A search through point defects in crystals that contain nitrogen for a specific substitution energy

To find which of 11 point defects in crystals that contain nitrogen has a substitution energy of -1.02 eV within 0.20 eV, I calculated the substitution energy for one candidate at a time with PET-OMat-S in UPET 0.3.1. Previous calculations have already provided the change in volume per atom of all candidates, as shown here:

| candidate | crystal structure | defect | change in volume (%) |
|---|---|---|---|
| Hf2TiNbN4 | P2/m | Bi-doped, cell of 32 atoms | 2.9 |
| Al2GaN3 | P3m1 | Si-doped, cell of 24 atoms | -2.4 |
| Ga3InN4 | P3m1 | Si-doped, cell of 32 atoms | -1.5 |
| HfNb2CN2 | P-3m1 | Ta-doped, cell of 24 atoms | -0.8 |
| Si5GeN8 | Pm | In-doped, cell of 42 atoms | 3.3 |
| Ta2NbN3 | P-62c | Zr-doped, cell of 36 atoms | 0.8 |
| Hf3N2 | R-3m | Nb-doped, cell of 35 atoms | -0.5 |
| YScIn2N4 | R-3m | Ga-doped, cell of 32 atoms | -0.5 |
| Al5InN6 | Cm | Sn-doped, cell of 36 atoms | 2.0 |
| Ti2N | I4_1/amd | P-doped, cell of 30 atoms | 3.9 |
| Ti5C2N3 | C2/m | V-doped, cell of 30 atoms | -0.7 |

Earlier results for point defects in crystals that contain nitrogen show that those with a larger change in volume per atom mostly have a higher substitution energy. That is a useful guide when choosing the next candidate.

1. Starting with Sn-doped Al5InN6, the result is 3.87 eV.
2. The result is above the target, so I moved to a crystal with a smaller change in volume per atom, namely Si-doped Ga3InN4 (-1.5 %). That gives -0.96 eV.

So this crystal is the one, found after two runs.